**Going through crystals of space group R3m to match a mean nearest-neighbour distance**

Here we have 10 crystals of space group R3m, and we want the one whose mean nearest-neighbour distance is 2.504 Å, give or take 0.010 Å. The mean nearest-neighbour distance of each candidate gets calculated with CHGNet 0.3.0+D3(BJ) in the chgnet package, one after the other. Here is the mean atomic mass of each candidate, which is already known:

| candidate | mean atomic mass (u) |
|---|---|
| BiSbTe3 | 142.7 |
| Zn3Cd2Te2S3 | 77.2 |
| Hg2SeS | 128.1 |
| MgZnTe2 | 86.2 |
| MoS2 | 53.4 |
| Cd2SeS | 84.0 |
| GaInP2 | 61.6 |
| GaAlSb2 | 85.1 |
| Zn2SeS | 60.4 |
| ZnSiN2 | 30.4 |

Here is what guides the choice: among crystals of space group R3m, a higher mean atomic mass mostly goes with a larger mean nearest-neighbour distance, going by earlier results.

The first candidate is GaInP2, and it gives 2.421 Å. Below the target. Next is Zn3Cd2Te2S3, whose mean atomic mass is higher at 77.2 u, giving 2.436 Å. This undershoots. The search turns to Cd2SeS, whose mean atomic mass is higher at 84.0 u. The result is 2.561 Å. So this is where the search ends up after three runs. From the results so far and the rule we used to steer it, the crystal we want should have a mean atomic mass between 77.2 u and 84.0 u, with 2.504 Å as the goal. None of the candidates we haven't tried yet falls inside that range. The closest result was for Cd2SeS, at 2.561 Å.